### Biaxial strain in the (100) plane as a control parameter for the volume per atom of NbAlPb2O6 (P4/mmm)

For NbAlPb2O6 (P4/mmm), the biaxial strain in the (100) plane is sought at which the volume per atom comes to 12.683 Å³, with a tolerance of 0.020 Å³. Each run is a PBE calculation in VASP 6.6.1. Calculations are available only at -1, 0, +1 and +2 %.

Beginning at -1 %, the calculation returns 12.368 Å³. It is known that stretching a crystal usually gives it more volume. Given a result that is too low, the search continued with 0 %, which gave 12.527 Å³.

A straight line through the last two runs reaches the target at about +1.0 %. The nearest available setting is +1 %, which gives 12.690 Å³. With this result inside the tolerance, the search is complete.

The table that follows gives each run from the preceding description in chronological order.

```
strain (%)  volume per atom (Å³)
-1                        12.368
0                         12.527
1                         12.690
```